For ZnSe (zinc blende), we search for the volume per atom that gives a pressure of 2.7 GPa within 0.3 GPa. The calculations use PBE0 in VASP. The available settings are 21.391, 22.301, 22.442, 22.724, 23.552, 23.667 and 24.921 Å³, and no others.

A first calculation at 21.391 Å³ gives 6.0 GPa. The current result is too high. It is known that a smaller volume means a higher pressure. The search accordingly steps to 22.724 Å³, where the value becomes 1.0 GPa.

Drawing a straight line through the last two results, we expect the target at about 22.27 Å³. The nearest setting, 22.301 Å³, yields 2.6 GPa. This is close enough to the target of 2.7 GPa, which ends the search after three runs.